The volume per atom of crystals that contain scandium and the search for a target value

Which of 13 crystals that contain scandium has a volume per atom of 23.4 Å³, within 0.7 Å³? The volume per atom is calculated with PBE in CP2K, one candidate at a time. The known mean atomic masses of the candidates are listed below.

```json
[
  {"candidate": "Sc2AlAs3", "structure": "P-6m2", "mean atomic mass (u)": 56.9},
  {"candidate": "ScAlGaBiO6", "structure": "R3", "mean atomic mass (u)": 44.7},
  {"candidate": "Sc4HgPb", "structure": "P-6m2", "mean atomic mass (u)": 97.9},
  {"candidate": "ScOs2", "structure": "P6_3/mmc", "mean atomic mass (u)": 141.8},
  {"candidate": "ScBiSb2Te4Se2", "structure": "Pm", "mean atomic mass (u)": 116.6},
  {"candidate": "Sc2GeTe3Se", "structure": "Imm2", "mean atomic mass (u)": 89.2},
  {"candidate": "ScGaN2", "structure": "C2/m", "mean atomic mass (u)": 35.7},
  {"candidate": "ScInN2", "structure": "C2/m", "mean atomic mass (u)": 46.9},
  {"candidate": "RbScCdN2", "structure": "P-4m2", "mean atomic mass (u)": 54.2},
  {"candidate": "ScAl2BiO6", "structure": "R3", "mean atomic mass (u)": 40.4},
  {"candidate": "ScAg", "structure": "CsCl type", "mean atomic mass (u)": 76.4},
  {"candidate": "ScTaO4", "structure": "C2/c", "mean atomic mass (u)": 48.3},
  {"candidate": "Sc3AlB2N6", "structure": "Cm", "mean atomic mass (u)": 22.3}
]
```

Among crystals that contain scandium, a higher mean atomic mass mostly goes with a larger volume per atom, according to earlier results. The choice of candidate follows this. Calculated first, Sc3AlB2N6 gives a volume per atom of 12.6 Å³. That is too low, so a crystal with a higher mean atomic mass comes next: ScAg, with 76.4 u. It gives 20.4 Å³. Linear estimate from the last two results: a mean atomic mass of about 97.2 u. The closest remaining candidate is Sc4HgPb, at 97.9 u, giving 23.3 Å³. This crystal is the one that was looked for, so the search ends here.